Mean nearest-neighbour distance of BiSbTe3 (single layer) as a function of biaxial strain in its plane

Question: at which biaxial strain in its plane does the mean nearest-neighbour distance of BiSbTe3 (single layer) reach 3.0591 Å, within 0.0030 Å? We answer this with PBE+D3 calculations in CP2K 2026.2. Runs are only possible at -3, -1.5, 0, +1.5 and +3 %.

Run 1 is at 0 % and gives 3.0730 Å.

The search stands at a value that is too high. It is known that stretching a crystal usually moves its atoms apart. Following that, the next setting is −3 %. It gives 3.0473 Å.

A straight line through the last two points hits the target near −1.6 %. Running at −1.5 %, the closest setting, gives 3.0597 Å.

This matches 3.0591 Å within the tolerance. No further runs are needed.

All runs from this page are collected here. They appear in the order they were made.

```
strain (%)  mean nearest-neighbour distance (Å)
0                                        3.0730
−3                                       3.0473
−1.5                                     3.0597
```